Which of 13 crystals of two elements reaches a band gap of 1.062 eV, within 0.200 eV? We answer by computing candidates in turn with TASK in GPAW. The geometries come from an earlier relaxation with r2SCAN+rVV10.

The table below lists the known mean atomic mass of each candidate.

| candidate | structure | mean atomic mass (u) |
|---|---|---|
| CaO | rock salt | 28.0 |
| BN | R3m | 12.4 |
| GeSe | Pnma | 75.8 |
| AlS | R-3m | 29.5 |
| PbO | P4/nmm | 111.6 |
| InS | R-3m | 73.4 |
| MoS3 | Pnma | 48.0 |
| PbO | zinc blende | 111.6 |
| PbSe | P4/nmm | 143.1 |
| WSe2 | P6_3/mmc | 113.9 |
| BN | P6_3/mmc | 12.4 |
| MoO3 | Cmcm | 36.0 |
| PbO | wurtzite | 111.6 |

Earlier results for crystals of two elements show that a higher mean atomic mass mostly goes with a smaller band gap. This trend guides the choice of candidates.

The search begins with PbO (wurtzite). Its band gap is 2.591 eV. The value lies above the target, so we move to a higher mean atomic mass. PbSe has 143.1 u and gives 0.966 eV. This crystal is therefore the one sought, and the search ends.